## Finding the strain along [001] under uniaxial stress that gives AlAs (zinc blende) the wanted uniaxial stress

For AlAs (zinc blende), the task is to tune the strain along [001] under uniaxial stress until the uniaxial stress is -0.70 GPa to within 0.07 GPa. The calculations were done with PBEsol in Quantum ESPRESSO 7.5. Runs are limited to -1, -0.5, +0.5 and +1 %, and no other settings are available.

At +0.5 %, the first calculation comes out at 0.36 GPa. As the value is too high and more stretching needs more tensile stress, the search shifts to -0.5 %. That run gave -0.36 GPa. A straight-line fit to the last two runs points to about -0.97 %. The nearest setting is -1 %, with a result of -0.70 GPa. That's within the tolerance, so the search is done.